## Search for a given band gap among crystals that contain silicon

For 11 crystals that contain silicon, the band gap is calculated successively with PBE+D3(BJ) in VASP until one is found with a value of 1.349 eV, within 0.070 eV.

The table below lists the mean nearest-neighbour distance of every candidate, taken from earlier calculations.

```
candidate     structure  mean nearest-neighbour distance (Å)
SiSnTe2S2            Pm                                2.512
Al2CuSiO6         P-3m1                                1.812
Ni2Ir3Si3Ge2       Cmmm                                2.414
MgAlSi           P4/nmm                                2.606
SiSn3S8           P-3m1                                2.518
ZrSiGe2O8          Pmm2                                1.848
Si2Se3S              Cm                                2.221
MgAl2SiO6         P-3m1                                1.805
SiS2           P4_2/nmc                                2.153
SiS2          CdI2 type                                2.303
SiSnTe           P4/nmm                                2.886
```

Prior results for crystals that contain silicon suggest that the band gap is mostly smaller where the mean nearest-neighbour distance is larger, and the search makes use of this relation. The search begins with Al2CuSiO6, for which the calculation gives 0.000 eV. Since the value falls short of the target, the search turns to a crystal with a smaller mean nearest-neighbour distance, namely MgAl2SiO6 (1.805 Å). The result is 1.413 eV. The value lies within the tolerance of the target, and the crystal sought has been identified after two runs.